The aim of this search is to identify, among 13 crystals of space group P1 that contain oxygen, one whose longitudinal speed of sound equals 3.17 km/s to within 0.10 km/s. Each candidate was calculated individually with MACE at the MACE-MPA-0 level. For all candidates, the mean atomic mass is available beforehand, as listed below.

\begin{tabular}{lr}
\hline
candidate & mean atomic mass (u) \\
\hline
TiGe3As4O2 & 59.7 \\
Zn4AsPH2O10 & 29.4 \\
Si2AsP3O14 & 22.4 \\
Na2Ga2SiGe3O12 & 31.2 \\
Sc2TaNbO8 & 41.0 \\
Cs4Na3LiSi2O8 & 44.0 \\
MgZnCdO3 & 41.7 \\
TiGe3N4O2 & 35.4 \\
HfSi2SnO8 & 40.1 \\
Zr3HfTe2S2O4 & 69.6 \\
BaSrCd2As4O14 & 44.2 \\
ScInSiSnO7 & 38.1 \\
Na4MgZnSi2O8 & 22.9 \\
\hline
\end{tabular}

Among crystals of space group P1 that contain oxygen, a higher mean atomic mass has in earlier results mostly gone with a lower longitudinal speed of sound. The selection of candidates was guided accordingly.

The first candidate is Zn4AsPH2O10, for which the longitudinal speed of sound comes out at 4.72 km/s.

As the result exceeds the target, we turned to Cs4Na3LiSi2O8, whose mean atomic mass is higher (44.0 u). The calculated value is 3.29 km/s.

A linear estimate from the two most recent results places the target near a mean atomic mass of 45.2 u. The nearest remaining candidate is BaSrCd2As4O14, with 44.2 u, which yields 4.35 km/s.

The calculation for BaSrCd2As4O14 runs counter to the rule of thumb, indicating that factors other than the mean atomic mass also play a role. Since the result is too high, a candidate with a higher mean atomic mass was selected, namely TiGe3As4O2 (59.7 u), which gives 3.17 km/s.

The search thus ends with this crystal, whose value agrees with the target of 3.17 km/s within the tolerance.